Calculations with PBE in Quantum ESPRESSO are used to find at which biaxial strain in the (001) plane the volume per atom of Ti2WMoCN (Imm2) comes to 12.788 Å³, within 0.009 Å³. Calculations can be done at 0, +0.5, +1 and +1.5 % only.

We start at 0 %. The result is 12.667 Å³. The current result is too low. It is known that stretching a crystal usually gives it more volume. This points to +0.5 %, which gives 12.732 Å³. Drawing a straight line through the last two results gives about +0.93 %. At +1 %, the nearest setting, the result is 12.793 Å³. That is close enough to 12.788 Å³. No further runs are needed.